At which biaxial strain in the (001) plane does the volume per atom of TaC (rock salt) come to 10.910 Å³, within 0.030 Å³? Calculations with MACE-MPA-0 in MACE are used to answer this. The available settings were limited to -1.6, -0.8, 0, +0.8 and +1.6 %.

At 0 %, the first run yields 11.163 Å³. So far the result is too high, and because stretching a crystal usually gives it more volume, the search moves to -1.6 %. There the calculation gives 10.909 Å³. With this value inside the tolerance, the search stops after two runs.